We want the biaxial strain in the (100) plane at which Ti2SiGe (Pmmm) has an in-plane stress of -3.22 GPa, within 0.50 GPa. To find it, runs are made with PBE in VASP. Runs are possible at -2.4, -1.2, +1.2 and +2.4 % and at no other settings.

The search starts at -2.4 %. The result there is -4.54 GPa. As things stand the result is too low. We know that more stretching needs more tensile stress, and this points towards +1.2 %. That setting gives 2.11 GPa. A straight line through the last two runs reaches the target at about -1.7 %. The nearest available setting is -1.2 %, which gives -2.28 GPa. The target of -3.22 GPa lies between the results for -2.4 % and -1.2 %, which are neighbouring settings, yet neither result falls within the tolerance. The closer of the two is -1.2 %, with -2.28 GPa. A straight line between the two results reaches the target at about -1.7 %.